This section searches 11 crystals of space group I4/mcm for one with a mean nearest-neighbour distance of 2.930 Å, within 0.040 Å, calculating one candidate at a time with PBE in Quantum ESPRESSO.

For each candidate, the table gives the known mean atomic mass.

```
candidate  mean atomic mass (u)
NaAlTe2                    76.3
ScAlO3                     24.0
Zr2Si                      70.2
CuRh2                      89.8
KSn2Br5                    84.5
ZnPbTe2                   131.9
CdCuF4                     42.0
In5Bi3                    150.1
MgSnO3                     38.2
Cr5B3                      36.6
Ta2Be                     123.6
```

In earlier results for crystals of space group I4/mcm, those with a higher mean atomic mass were mostly the ones with a larger mean nearest-neighbour distance. This is used to pick the next candidate. The search begins with Cr5B3, which gives 2.087 Å. With the value below the target, Ta2Be is tried next for its higher mean atomic mass of 123.6 u. The result is 2.534 Å. Too low. Moving to a higher mean atomic mass, the next choice is In5Bi3 (150.1 u), which yields 3.285 Å. Linear estimate from the last two results: a mean atomic mass of about 137.6 u. Nearest among those left is ZnPbTe2 with 131.9 u. Its result is 2.904 Å. The target of 2.930 Å is met within the tolerance by this crystal, and no further candidates are needed.